## Finding a crystal with the right band gap among crystals that contain cadmium

Among 11 crystals that contain cadmium, which one has a band gap of 1.23 eV, within 0.05 eV? We calculate the band gap one candidate at a time with vdW-DF-C09 in SIESTA. Before any of this, the structures had been relaxed with a different method, r2SCAN. The table below gives the mean atomic mass, which we already have for each candidate.

| candidate | structure | mean atomic mass (u) |
|---|---|---|
| In2Cd3Ag3 | Fmmm | 111.3 |
| In2Cd5Ag | I4/mmm | 112.4 |
| MgZnCdO3 | Cmc2_1 | 41.7 |
| InCd3 | Cu3Au type | 113.0 |
| Cd7Pd3 | Im-3m | 110.6 |
| Lu2CdS4 | spinel | 84.4 |
| MgCdO2 | Pmmn | 42.2 |
| Mg3Zn2CdO6 | Pm | 34.3 |
| In2CdAg5 | I4/mmm | 110.2 |
| K6ZnCdH10 | I-42m | 23.5 |
| In4CdP4Se | R3m | 77.5 |

What guides the choice is a trend in earlier results for crystals that contain cadmium: where the mean atomic mass is higher, the band gap is mostly smaller.

First up is MgZnCdO3, which gives 0.97 eV. We're below the target, so we pick Mg3Zn2CdO6, whose mean atomic mass of 34.3 u is lower. That gives 1.24 eV. This is the one we wanted, and the search ends after two runs.